The task was to find a crystal with a density of states near the Fermi level of 1.55 states/eV per atom, within 0.02 states/eV per atom, among 8 films that contain titanium. Calculations used PBE in VASP, one crystal after another. The mean nearest-neighbour distance of every candidate was already known from earlier calculations. Here they are.

| candidate | crystal structure | film | mean nearest-neighbour distance (Å) |
|---|---|---|---|
| LiTiO2(110) | P4/mmm | 8.4 Å | 1.993 |
| Zr2TiN3(110) | I4/mmm | 9.0 Å | 2.140 |
| Ti2Mo(111) | – | 14 Å, Mo at the surface | 2.844 |
| Ti4Al2CN(10-10) | P-3m1 | 13.1 Å | 2.252 |
| TiTaS2(100) | Imm2 | 6.6 Å | 2.432 |
| TiWN(11-20) | P3m1 | 7.5 Å | 2.039 |
| HfTi2CN2(110) | I4/mmm | 4.4 Å | 2.102 |
| HfTi3N4(010) | C2/m | 6.1 Å | 2.023 |

For films that contain titanium, earlier data linked mean nearest-neighbour distance and density of states near the Fermi level. A larger mean nearest-neighbour distance mostly came with a higher density of states near the Fermi level. That guided which candidate we tried.

The first candidate was Zr2TiN3(110). Its density of states near the Fermi level came out as 0.46 states/eV per atom. The value fell short, so we moved to a larger mean nearest-neighbour distance. Ti2Mo(111), at 2.844 Å, gave 1.56 states/eV per atom. This was the one. It met the target of 1.55 states/eV per atom, and the search ended after two runs.